# Searching crystals of space group P1 that contain phosphorus for a target band gap

Using r2SCAN in VASP 6.6.1, we calculate the band gap of 11 crystals of space group P1 that contain phosphorus one by one until one reaches 1.296 eV, within 0.070 eV. Previous calculations provide the formation energy of each candidate. They are listed in the table below.

```
candidate,formation energy (eV/atom)
Cd2Ge2Bi2AsP,0.0335
Cd4Si3GeAs4P4,-0.2171
Zn2Sn2SbAsP2,-0.2032
PtPb3P2,-0.0744
Al7GaP4N4,-0.8843
Be2SiGeAsP3,-0.3613
Al6GaBP8,-0.5985
Ga4In2Sb3AsP2,-0.3155
Hg2GeSnSb3P,0.0534
AlGaIn2AsP3,-0.4645
AlIn3P2O10,-2.2695
```

Earlier data on crystals of space group P1 that contain phosphorus show a tendency that helps here. Those with a higher formation energy mostly have a smaller band gap, and the next candidate is chosen accordingly.

We begin with Be2SiGeAsP3. Its band gap comes out as 1.001 eV.

The result falls short, and the next choice is Al6GaBP8, whose formation energy of −0.5985 eV/atom is lower. It yields 1.664 eV.

Joining the last two results by a straight line, the target falls at a formation energy of roughly −0.4668 eV/atom. Among those left, AlGaIn2AsP3 with −0.4645 eV/atom is nearest, and its result is 1.320 eV.

The search ends with this crystal, after three runs.